## Searching crystals that contain silver for a wanted longitudinal speed of sound

We search 10 crystals that contain silver for a longitudinal speed of sound of 4.495 km/s, within 0.070 km/s. Each candidate needs its own calculation. These use SevenNet-0 in SevenNet 0.13.0. The mean atomic mass is already known for each candidate. The table lists it.

| candidate | mean atomic mass (u) |
|---|---|
| ZnGaAgSe3 (Cm) | 79.98 |
| GaInAg2Se4 (P222_1) | 89.52 |
| TaNbAg2O6 (C2) | 58.56 |
| Zn2InAgS4 (I-42m) | 60.21 |
| NiCu2Ag (P2) | 73.41 |
| Na3Ta2AgSb2O12 (R3) | 48.71 |
| GaAgSn2O6 (R3) | 51.10 |
| TaAgPt3 (Cm) | 174.81 |
| CaAgP (P-62m) | 59.64 |
| LiGa2AgO4 (P3m1) | 39.78 |

Earlier results for crystals that contain silver show a trend. Those with a higher mean atomic mass mostly have a lower longitudinal speed of sound. We use this to choose the next candidate.

We begin with GaAgSn2O6, which gives 5.402 km/s. The result is above the target. The next candidate should have a higher mean atomic mass. We take GaInAg2Se4, whose mean atomic mass is 89.52 u. It gives 3.316 km/s. By a straight line through the last two results, we need a mean atomic mass of about 67.81 u. NiCu2Ag has 73.41 u, the nearest value left. Its result is 4.318 km/s. Too low. We move to a lower mean atomic mass and choose Zn2InAgS4 (60.21 u). The result is 4.439 km/s. This is the crystal we were looking for. The search stops here.